The runs below seek the pressure at which ZrHfS4 (P-3m1) has a band gap of 1.48 eV, within 0.03 eV. All of them were carried out with G0W0@PBE in ABINIT. The crystal structures used here had already been relaxed with PBE+D3(BJ) before these calculations were run. The settings available for runs are 0, 1, 2 and 4 GPa, and each run uses exactly one of them.

The initial run is made at 0 GPa and gives 1.55 eV. The search began at one end of the settings, where the result turned out too high. Only one direction was left open after that, and the following run, at 2 GPa, gave 1.27 eV. Since the target falls between the values obtained at 0 GPa and 2 GPa, a run is made at 1 GPa, which lies between those settings. It gives 1.40 eV. No available setting gives a result within the tolerance of the target. The two neighbouring settings 0 GPa and 1 GPa bracket 1.48 eV, and the closer of them, 0 GPa, gives 1.55 eV. A straight line between their results would reach the target at about 0.5 GPa.